The question addressed is at which biaxial strain in the (100) plane the density of ZrCu (Cm) comes to 7.26 g/cm³, within 0.01 g/cm³. It is answered with PBE calculations in VASP. Runs are restricted to -2, -1, 0, +1 and +2 %.

The first run, at 0 %, gives 7.29 g/cm³.

Because stretching a crystal usually lowers its density, and the value so far is too high, the search was moved to +2 %. A value of 7.23 g/cm³ was found.

By linear estimate, the target should be reached at about +1.0 %. The next run is therefore made at +1 %, which gives 7.26 g/cm³.

This is within the tolerance, and the search ends after three runs.